We search for the share of S replaced by Se that brings the formation energy of NbSnS4 (P2/m) to −0.59 eV/atom ± 0.01 eV/atom, using PBE+D3(BJ) in VASP 6.6.1. The accessible settings are limited to 0, 25, 50, 75 and 100 %.

At 100 %, the first calculation yields −0.53 eV/atom.
Too high a value from the first run, made at the outermost setting, leaves one side to search. Running 75 % next yields −0.59 eV/atom.
This is within the tolerance, so the search ends after two runs.